Finding the biaxial strain in the (11-20) plane that gives MoSiGe (P3_212) the wanted volume per atom

To find the biaxial strain in the (11-20) plane that brings the volume per atom of MoSiGe (P3_212) to 14.091 Å³, within a tolerance of 0.030 Å³, a sequence of PET-MAD-S 1.6 calculations was run with UPET. It should be kept in mind that the available settings are limited to -1.5, -0.75, 0, +0.75 and +1.5 %.

The search begins at +1.5 %, where the result is 14.441 Å³.

The result so far was too high, and since stretching a crystal usually gives it more volume, the next run used 0 %, which gave 14.111 Å³. Since this meets the target of 14.091 Å³ within the tolerance, the search ended here, having required two runs in all.